### Screening of crystals of space group C2/m that contain oxygen by maximum zone-centre phonon frequency without LO shift

Which of 12 crystals of space group C2/m that contain oxygen has a maximum zone-centre phonon frequency without LO shift of 771.2 cm⁻¹, within 6.0 cm⁻¹? The maximum zone-centre phonon frequency without LO shift is calculated for one candidate at a time, with MACE-MPA-0 in MACE.

For each candidate, the mean nearest-neighbour distance is already known from earlier calculations. The values are:

```
candidate   mean nearest-neighbour distance (Å)
LuYSi2O7                                 1.7504
Ba2ZrRuO6                                2.2045
ZrHfSn2O8                                2.0961
LaNbSn2O6                                2.1129
HfRuSn2O6                                2.1239
Sr2ZrSnO6                                2.1773
ThHf2O6                                  2.0690
V3IrO8                                   1.9324
Mg4ZrHfO8                                2.0531
Sr2Sb2S3O2                               2.3504
Mg4HfSiO8                                1.9220
HfSiSn2O8                                1.9189
```

For crystals of space group C2/m that contain oxygen, earlier results link mean nearest-neighbour distance and maximum zone-centre phonon frequency without LO shift. A larger mean nearest-neighbour distance mostly means a lower maximum zone-centre phonon frequency without LO shift. The next candidate is chosen on that basis.

Starting candidate: Sr2ZrSnO6, with 715.8 cm⁻¹. That is too low. Next comes a crystal with a smaller mean nearest-neighbour distance: ZrHfSn2O8, at 2.0961 Å. It gives 720.7 cm⁻¹. The value is too low, so the search moves to a smaller mean nearest-neighbour distance. ThHf2O6 has 2.0690 Å, and its result is 668.8 cm⁻¹. The result for ThHf2O6 moved away from the target, against the rule of thumb. The mean nearest-neighbour distance is not all that counts. The search goes on. Since the value is too low, a candidate with a smaller mean nearest-neighbour distance is chosen. V3IrO8 (1.9324 Å) gives 651.2 cm⁻¹. Unexpected: V3IrO8 ends up further from the target. The mean nearest-neighbour distance is not the whole story. The search continues. As the value lies below the target, LuYSi2O7 is selected, having a smaller mean nearest-neighbour distance of 1.7504 Å. It gives 1050.0 cm⁻¹. Linear estimate: mean nearest-neighbour distance about 1.8776 Å. Closest left: HfSiSn2O8, at 1.9189 Å. Value: 773.4 cm⁻¹. This crystal fits. The search is complete after six runs.